Among 9 crystals that contain hafnium, one is sought whose formation energy equals -0.47 eV/atom within 0.08 eV/atom. Each candidate is calculated in turn with SevenNet-l3i5 in SevenNet.

From earlier calculations, the mean nearest-neighbour distance is known for every candidate. The values are shown below.

```
candidate,structure,mean nearest-neighbour distance (Å)
ZrHf3N2,Cc,2.2400
Hf4AlN3,P6_3/mmc,2.3458
HfTi6TaSi8,Pmm2,2.6166
Zr2Hf2H7O,Pm,2.0395
HfTiAlCuO6,R3,1.9304
Zr2HfGeO8,Pmm2,2.0241
Hf2Sn2S5O3,Cm,2.2178
HfTiCN,P3m1,2.2175
CaHfAl2O6,R32,1.9423
```

The choice is guided by earlier results for crystals that contain hafnium, in which a larger mean nearest-neighbour distance was mostly accompanied by a higher formation energy.

The first candidate is Hf4AlN3, whose formation energy comes out as -1.46 eV/atom.

Since the result is below the target, a crystal with a larger mean nearest-neighbour distance is chosen next. This is HfTi6TaSi8, whose mean nearest-neighbour distance is 2.6166 Å, and its result is -0.49 eV/atom.

This crystal meets the target of -0.47 eV/atom within the tolerance, and the search ends after two runs.